Here the question is which of 9 crystals that contain yttrium has a band gap of 5.270 eV, within 0.100 eV. To answer it, I calculate the band gap with r2SCAN in the unnamed plane-wave code, one crystal at a time.

The following table lists the mean nearest-neighbour distance for every candidate, as known from earlier calculations.

```json
[
  {"candidate": "Y2ZrSiO7 (Cm)", "mean nearest-neighbour distance (Å)": 1.8551},
  {"candidate": "Y3Au3Se4S2 (R3)", "mean nearest-neighbour distance (Å)": 2.6219},
  {"candidate": "YAuO2 (P6_3/mmc)", "mean nearest-neighbour distance (Å)": 2.0847},
  {"candidate": "YGa2N3 (P3m1)", "mean nearest-neighbour distance (Å)": 1.9922},
  {"candidate": "KYPdO3 (Imm2)", "mean nearest-neighbour distance (Å)": 2.1183},
  {"candidate": "Y3MgO (Pm-3m)", "mean nearest-neighbour distance (Å)": 2.6176},
  {"candidate": "RbYTe2 (P6_3/mmc)", "mean nearest-neighbour distance (Å)": 3.2482},
  {"candidate": "Y3Mg3Ag2Hg (Amm2)", "mean nearest-neighbour distance (Å)": 2.9192},
  {"candidate": "Y4AlGaN6 (Cm)", "mean nearest-neighbour distance (Å)": 2.0593}
]
```

Earlier results for crystals that contain yttrium show that those with a larger mean nearest-neighbour distance mostly have a smaller band gap. I use this to guide my choice.

1. The first candidate is YAuO2. Its band gap comes out as 3.066 eV.
2. That is too low, so I turn to a crystal with a smaller mean nearest-neighbour distance: Y2ZrSiO7, whose mean nearest-neighbour distance is 1.8551 Å. It gives 5.216 eV.

With this crystal I have found the one with 5.270 eV, after two runs in all.